## Biaxial strain in the (010) plane as a means of adjusting the band gap of Zn3HgS4 (Pm)

We sought the biaxial strain in the (010) plane at which the band gap of Zn3HgS4 (Pm) reaches 0.92 eV, within 0.02 eV, using PBEsol calculations in GPAW. Runs can be performed at 0, +1, +2 and +3 %, and at no other setting.

At +1 %, the first calculation gave 1.01 eV. The result exceeded the target. A second run at 0 % was needed to see which way to move, and it gave 1.11 eV.

A linear estimate from the last two runs places the target near +1.9 %. We used the nearest available setting, +2 %, and obtained 0.91 eV. This meets the tolerance. In total, the search required three runs.